# Finding a crystal with a set density among crystals of three elements

The task is to find which of 12 crystals of three elements has a density of 13.6 g/cm³, within 0.4 g/cm³. The density is calculated one candidate at a time with PET-MAD-S 1.6 in UPET 0.3.1. What we did know from the start is the mean atomic mass of each crystal:

```
candidate  structure  mean atomic mass (u)
RbAlF4        P4/mbm                    31
Ga5InN6           Cm                    46
Hf6CN5         P-3m1                    96
W2Ge3C5        I-4m2                    65
CaLaSn      P6_3/mmc                    99
SiGeSn          C2/m                    73
Zr3HfSi8        Imm2                    56
LaInAu         P-62m                   150
SiC3N4            Pm                    15
TiSi4C5         Imm2                    22
In3Cd2Ag3      P-6m2                   112
WMoN2         Pmc2_1                    77
```

For crystals of three elements, earlier results suggest a trend: the mean atomic mass and the density tend to rise together, so those with a higher mean atomic mass mostly have a higher density. This guides which one to pick.

I started with WMoN2, which gives 12.6 g/cm³.

The result is below the target. I therefore moved to a crystal with a higher mean atomic mass, namely Hf6CN5 (96 u), which gives 13.5 g/cm³.

That is close enough to 13.6 g/cm³, so the search stops with this crystal.